Adjusting the strain along [001] under uniaxial stress to obtain a chosen volume per atom for Si7Ge (Pm)

The question addressed by these r2SCAN calculations in GPAW 26.7.0 is at which strain along [001] under uniaxial stress the volume per atom of Si7Ge (Pm) equals 20.375 Å³, within a tolerance of 0.030 Å³. Runs can be performed at -2.4, -1.2, 0, +1.2 and +2.4 %, and at no settings in between.

The first run, at 0 %, gives 20.511 Å³. At this point the result is too high. It is known that stretching a crystal usually gives it more volume. This points the search toward -1.2 %, where the value is 20.354 Å³. The value is close enough to the target, and the search ends after two runs.